Among 13 tin-doped crystals that contain phosphorus, which reaches a maximum gap near the Fermi level of 1.231 eV to within 0.060 eV? Calculations with the unnamed plane-wave code at the r2SCAN level, one crystal at a time, decide it. From earlier calculations, the candidates have the following distances to the site's neighbours:

<table>
<tr><th>candidate</th><th>crystal structure</th><th>defect</th><th>mean distance to neighbours (Å)</th></tr>
<tr><td>Sr2ZnBiP</td><td>P2_1/m</td><td>Sn-doped, cell of 30 atoms</td><td>2.6416</td></tr>
<tr><td>Li2PNO2</td><td>Cmc2_1</td><td>Sn-doped, cell of 36 atoms</td><td>1.9732</td></tr>
<tr><td>GaIn3SbP3</td><td>R3m</td><td>Sn-doped, cell of 32 atoms</td><td>2.6642</td></tr>
<tr><td>InP</td><td>zinc blende</td><td>Sn-doped, cell of 32 atoms</td><td>2.7312</td></tr>
<tr><td>AlGa2In2P5</td><td>Cm</td><td>Sn-doped, cell of 30 atoms</td><td>2.5765</td></tr>
<tr><td>In6SbAsP4</td><td>C222</td><td>Sn-doped, cell of 24 atoms</td><td>2.6796</td></tr>
<tr><td>Al4AsP3</td><td>Amm2</td><td>Sn-doped, cell of 48 atoms</td><td>2.6113</td></tr>
<tr><td>Zn2Si2As3P</td><td>C2</td><td>Sn-doped, cell of 48 atoms</td><td>2.5584</td></tr>
<tr><td>AlGaIn2As2P2</td><td>Fmm2</td><td>Sn-doped, cell of 32 atoms</td><td>2.6325</td></tr>
<tr><td>BeCdGe2P4</td><td>I-4</td><td>Sn-doped, cell of 40 atoms</td><td>2.5178</td></tr>
<tr><td>AlGa3P4</td><td>P-43m</td><td>Sn-doped, cell of 32 atoms</td><td>2.5236</td></tr>
<tr><td>BP</td><td>wurtzite</td><td>Sn-doped, cell of 72 atoms</td><td>2.3342</td></tr>
<tr><td>GaInP2</td><td>P-4m2</td><td>Sn-doped, cell of 32 atoms</td><td>2.5490</td></tr>
</table>

The choice is guided by earlier results for tin-doped crystals that contain phosphorus: where the distance to the site's neighbours is larger, the maximum gap near the Fermi level is mostly smaller.

The first candidate is Sn-doped Li2PNO2, with a maximum gap near the Fermi level of 4.231 eV. Since the value is too high, we pick Sn-doped GaInP2 with its larger distance to the site's neighbours (2.5490 Å) and obtain 1.242 eV. The target, 1.231 eV, is met within tolerance, so the search ends with this crystal after two runs.